## Which of the films with (100) faces has the ionisation energy we want

Out of 12 films with (100) faces, which one has an ionisation energy of 5.81 eV, within 0.10 eV? We calculate ionisation energy one candidate at a time with HSE06@PBE in GPAW. The atomic positions and cells were relaxed with r2SCAN first. The table below collects the band gap of the candidates, as found in earlier calculations.

| candidate | crystal structure | film | band gap (eV) |
|---|---|---|---|
| Cd3TeSeS(100) | Imm2 | 4.4 Å | 2.37 |
| Ga5As2P3(100) | C2 | 17.5 Å | 1.67 |
| BSbO4(100) | I-4 | 4.8 Å | 5.38 |
| Li2SO4(100) | P2_1/c | 8.1 Å | 7.57 |
| Al3As2P(100) | I-4m2 | 10.0 Å | 1.54 |
| AlGa2Sb3(100) | Imm2 | 8.7 Å | 1.24 |
| SiGe4(100) | C2/m | 17.2 Å, H-capped | 1.29 |
| AlInTl2Se4(100) | I-42m | 4.0 Å | 1.67 |
| GaTlTe2(100) | I4/mcm | 4.2 Å | 1.29 |
| TaAlO4(100) | C2/m | 11.6 Å | 5.90 |
| MgCd2S3(100) | Pmn2_1 | 8.2 Å | 3.10 |
| ZnCd2Se2S(100) | I-4m2 | 8.4 Å | 2.37 |

For films with (100) faces, a larger band gap has mostly gone with a higher ionisation energy in earlier results, so that's a useful guide here.

1. We begin with SiGe4(100) and get an ionisation energy of 4.73 eV.
2. Too low. Next is MgCd2S3(100), whose band gap is larger at 3.10 eV, and it gives 6.86 eV.
3. Since the result is above the target, we pick Al3As2P(100) with its smaller band gap of 1.54 eV. That gives 5.83 eV.

This crystal fits, and the search ends after three runs.